Among 10 crystals that contain iodine, one with a formation energy of −0.9886 eV/atom, within 0.0500 eV/atom, is sought. Calculations use PBE in the unnamed plane-wave code, for one candidate at a time.

Earlier calculations provide the volume per atom for each candidate, as listed in the table.

\begin{tabular}{lrr}
\hline
candidate & structure & volume per atom (Å³) \\
\hline
Sr2CuI2Cl4 & I4/mmm & 34.9 \\
Ba2NaTlI6 & P4/mmm & 60.7 \\
LaPd3I2N2 & Cc & 24.3 \\
Na3LiI4 & R-3m & 32.9 \\
Na2CuAgI4 & P-42m & 38.2 \\
CaZnPI & R3m & 29.1 \\
CuAg3I4 & R-3m & 27.8 \\
Cs2Ge2I3Cl3 & P-4m2 & 37.7 \\
Cu3IBr2 & P-3m1 & 21.1 \\
Cs2TlPb3I9 & P-3m1 & 52.0 \\
\hline
\end{tabular}

For crystals that contain iodine, a larger volume per atom mostly goes with a lower formation energy. The search uses this trend to pick candidates. We start with Cs2Ge2I3Cl3. The calculated formation energy is −1.1074 eV/atom. The value falls short of the target. A smaller volume per atom is called for. Na3LiI4 has 32.9 Å³ and gives −1.3503 eV/atom. For Na3LiI4, the value moved away from the target, contrary to the rule of thumb. The volume per atom alone does not decide the result. We continue. Since the result is too low, CuAg3I4 comes next. Its volume per atom of 27.8 Å³ is smaller. The calculation gives −0.1998 eV/atom. The last two results suggest, on a straight line, a volume per atom of about 31.3 Å³. So CaZnPI comes next, with 29.1 Å³. It gives −0.9746 eV/atom. This is the crystal that was looked for. The search took four runs.